A search of phosphorus-doped crystals for a prescribed substitution energy

One of 10 phosphorus-doped crystals is to be identified whose substitution energy comes to 1.38 eV, within 0.10 eV. The candidates are calculated in turn with MACE-MPA-0 in MACE. The following table lists the candidates together with their change in volume per atom, taken from earlier calculations.

| candidate | crystal structure | defect | change in volume (%) |
|---|---|---|---|
| NiAsSe | P2_13 | P-doped, cell of 24 atoms | −1.280 |
| HfTa2C3 | Immm | P-doped, cell of 30 atoms | 2.305 |
| ZnIn2SnAs4 | I-42m | P-doped, cell of 32 atoms | −0.752 |
| Si4SnC5 | P3m1 | P-doped, cell of 30 atoms | 3.644 |
| ZnS | wurtzite | P-doped, cell of 36 atoms | 0.414 |
| In4SnS8 | R3m | P-doped, cell of 26 atoms | 0.416 |
| Sc2ZrAs2Se2 | Pmmm | P-doped, cell of 28 atoms | −0.399 |
| SrAg4PbO4 | C2 | P-doped, cell of 30 atoms | 3.385 |
| Ti2N | I4_1/amd | P-doped, cell of 30 atoms | 3.094 |
| Zn2SeS | P-4m2 | P-doped, cell of 32 atoms | 0.350 |

Within phosphorus-doped crystals, those with a larger change in volume per atom have in earlier results mostly shown a higher substitution energy. The next candidate is chosen with this in mind.

The first candidate is P-doped In4SnS8, whose substitution energy comes out as 1.70 eV. Since the value is too high, the search moves to a smaller change in volume per atom and takes P-doped Sc2ZrAs2Se2 (−0.399 %), which yields 1.05 eV. A linear estimate from the last two results puts the target near a change in volume per atom of 0.015 %. The closest remaining candidate is P-doped Zn2SeS, with 0.350 %, which yields 1.38 eV. This crystal is therefore the one sought, and the search ends.